**Finding the strain along [001] under uniaxial stress for a set density in ReWMo2O12 (I4mm)**

This entry finds the strain along [001] under uniaxial stress at which the density of ReWMo2O12 (I4mm) reaches 5.405 g/cm³, within 0.009 g/cm³. Calculations with MACE-MPA-0 in MACE 0.3.16 supply each value. Only the settings -1.2, 0, +1.2 and +2.4 % are available for this search.

The search begins at +2.4 %, which yields 5.332 g/cm³. The value so far is too low. Since stretching a crystal usually lowers its density, the search moves to +1.2 %, which gives 5.380 g/cm³. The direction is right, the step too small. The next run, at 0 %, gives 5.427 g/cm³. Between the neighbouring settings 0 % and +1.2 % the result passes 5.405 g/cm³, yet neither setting reaches the tolerance. The search reports 0 % as the closest, with 5.427 g/cm³, and estimates from a straight line that the target lies at about +0.6 %.